**Search over biaxial strain in the (010) plane for a chosen minimum direct gap of GeSn3O8 (Pmmm)**

Target: a minimum direct gap of 0.52 eV for GeSn3O8 (Pmmm), within 0.02 eV. Calculations with LDA in CP2K 2026.2 search over biaxial strain in the (010) plane. Structural relaxation used a different method, r2SCAN. Runs can be made at -1, -0.5, 0, +0.5 and +1 % and at no other settings.

A first calculation at 0 % yields 0.56 eV. One run cannot tell which way lowers the value. A run at -0.5 % gives 0.65 eV. The value moved away from the target, so the search turns to +1 %: 0.38 eV. The target lies between the results at 0 % and +1 %, so +0.5 % is next. It gives 0.47 eV. No available setting hits 0.52 eV. The results for the neighbours 0 % and +0.5 % bracket it without either falling within tolerance. The best is 0 % at 0.56 eV. Linear interpolation estimates about +0.22 %.